### Tuning the maximum zone-centre vibration frequency of Bi2SO2 (Pnnm) by pressure

For Bi2SO2 (Pnnm), the pressure is adjusted until the calculated maximum zone-centre vibration frequency lies within 3.0 cm⁻¹ of 537.5 cm⁻¹. All runs use PBEsol in the unnamed plane-wave code. Only the settings 0, 4, 8, 12 and 16 GPa can be computed.

The first run, at 0 GPa, gives 517.8 cm⁻¹.

With 4 GPa, the next run gives 536.5 cm⁻¹. This setting was chosen because the first run, made at the outermost available setting, gave a value below the target, which leaves settings on one side only.

The result lies within the tolerance, so the search ends here.